### Finding the biaxial strain in its plane that gives BiSbSe3 (single layer) a chosen minimum direct gap

Runs with HSE06 in VASP 6.6.1 are used to find the biaxial strain in its plane that brings the minimum direct gap of BiSbSe3 (single layer) to 1.499 eV, within 0.005 eV. Relaxation of the structures was done separately, with PBE. The choice is limited to -1.2, 0, +1.2 and +2.4 %, since runs are possible only there.

At +1.2 %, the first run gives 1.466 eV. Too low, but a single run gives no direction. A second run at −1.2 % gives 1.528 eV.

The last two runs, joined by a straight line, point to about −0.1 %. At 0 %, the nearest available setting, the value is 1.497 eV. This meets the target: at 0 % the value is 1.497 eV, found after three runs.